At what thickness of a film with (10-10) faces does the density of states near the Fermi level of Nb2C (CdI2 type) reach 0.643 states/eV per atom within 0.020 states/eV per atom? Runs with PBE in GPAW settle this. Calculations are available only at 5.4, 10.9, 16.3 and 21.7 Å, so the answer must be chosen from these settings.

At 21.7 Å, the starting point, the result is 0.590 states/eV per atom. The opening run, at the outermost setting, returned a value that is too low. The remaining candidates all lie on one side of it, so 16.3 Å follows, with a result of 0.630 states/eV per atom. With this result inside the tolerance, the search stops.